### Search among crystals that contain gold for a crystal with a prescribed basal-plane Drude plasma energy

It was to be determined which of 12 crystals that contain gold has a basal-plane Drude plasma energy of 4.8 eV within 0.2 eV. Candidates were calculated one after the other using the unnamed plane-wave code at the PBEsol level. The Fermi velocity of each candidate is known from earlier calculations and is listed below.

```
candidate  structure  mean Fermi velocity (×10⁵ m/s)
ScAu2         I4/mmm                            5.75
AuPt2         I4/mmm                            3.63
YAu2          I4/mmm                            6.64
AuPdSnSb        P3m1                            8.65
Au3Pd         I4/mmm                            9.18
NbAu2         I4/mmm                            3.43
CdAg2Au        P-3m1                           11.37
AgAu          P4/mmm                           11.82
AuPd3         I4/mmm                            2.48
NaAu2         P6/mmm                           12.70
InCu2Au        P-3m1                            9.15
TaAu2         I4/mmm                            3.86
```

Among crystals that contain gold, a higher Fermi velocity has mostly been found together with a higher basal-plane Drude plasma energy in earlier results. The choice of the next candidate is guided by this. The first candidate was AgAu, for which a basal-plane Drude plasma energy of 8.4 eV was obtained. Since the last result was too high, a candidate with a lower Fermi velocity was taken. For NbAu2 (3.43 ×10⁵ m/s), 4.0 eV was obtained. Drawing a straight line through the previous two results pointed to a Fermi velocity of about 4.96 ×10⁵ m/s. Among those left, ScAu2 (5.75 ×10⁵ m/s) was closest. Its result was 4.8 eV. This crystal meets the tolerance and is recorded as the result of the search, which required three runs.